You vary the biaxial strain in the (10-10) plane for Sb (R-3m) until its volume per atom comes to 29.2 Å³ within 0.1 Å³. The calculations run in the unnamed code with PBEsol. For this task, you pick your runs from -2.25, -1.5, -0.75 and 0 % and from nothing else.

The search begins at 0 %, which gives 29.8 Å³. So far the result is too high. We know that stretching a crystal usually gives it more volume. This tells us which side to search, and the next run uses −0.75 %, which gives 29.6 Å³. From a linear estimate, the target lies at about −2.25 %. You run the nearest setting, −2.25 %, which gives 29.0 Å³. Drawing a straight line through the last two results puts the target near −1.75 %. The run at −1.5 %, the nearest setting, gives 29.3 Å³. The value is within the tolerance, and the search ends after four runs.

All runs from the steps above appear in the next table, in the order in which they were made.

\begin{tabular}{lr}
\hline
strain (\%) & volume per atom (Å³) \\
\hline
0 & 29.8 \\
-0.75 & 29.6 \\
-2.25 & 29.0 \\
-1.5 & 29.3 \\
\hline
\end{tabular}